The task is to find a density of 7.471 g/cm³, within 0.100 g/cm³, among 11 crystals that contain selenium. Candidates are calculated one at a time using MACE-MPA-0 in MACE 0.3.16. We start from the mean atomic mass of each candidate, already available and shown below.

```
candidate,mean atomic mass (u)
Pb4Te2SeS (Pm),149.38
MgCdSe2 (R-3m),73.66
Zn2HgSeS2 (P3m1),79.07
Hg3SeS2 (Cm),124.14
Ge4Se5S3 (C2),65.13
KHgSe (C2/m),106.22
Pb4SeS3 (Pm-3m),125.49
CuSeCN (P6_3mc),42.13
Cd4Te3Se (Cm),113.93
Ge2TeSe (Pm),87.96
NbSe (NiAs type),85.94
```

Earlier results for crystals that contain selenium show that those with a higher mean atomic mass mostly have a higher density. This guides the choice of candidates.

Starting with Zn2HgSeS2, we obtain 5.614 g/cm³.

Since the value is below the target, we turn to Cd4Te3Se, with a higher mean atomic mass of 113.93 u. It returns 5.390 g/cm³.

With Cd4Te3Se, the result moved away from the target despite its mean atomic mass. The mean atomic mass is therefore not all that counts, and we continue. To raise the value, the next candidate has a higher mean atomic mass. This is Pb4Te2SeS at 149.38 u, giving 7.580 g/cm³.

Too high. The next choice is Pb4SeS3, whose mean atomic mass of 125.49 u is lower, and its result is 7.428 g/cm³.

This crystal falls within the tolerance and is therefore the match. The search took four runs.